### Finding the pressure that gives MgSnO2 (Imma) a target band gap

This search aims to find the pressure at which MgSnO2 (Imma) attains a band gap of 0.8 eV, to within 0.1 eV, using PBE+D3(BJ) calculations in GPAW 26.7.0. Only the settings 0, 2, 4 and 8 GPa were available for the calculations, and any answer must be drawn from them.

At 0 GPa, the initial run gives 1.6 eV. With the first run at a limit of the range and its value too high, the search could move in one direction only. It turned next to 4 GPa, and the result was 1.1 eV. Drawing a straight line through the last two results places the target near 6.4 GPa. The run at 8 GPa, the nearest possible setting, gives 0.8 eV. This meets the target of 0.8 eV within the tolerance, and the search stops.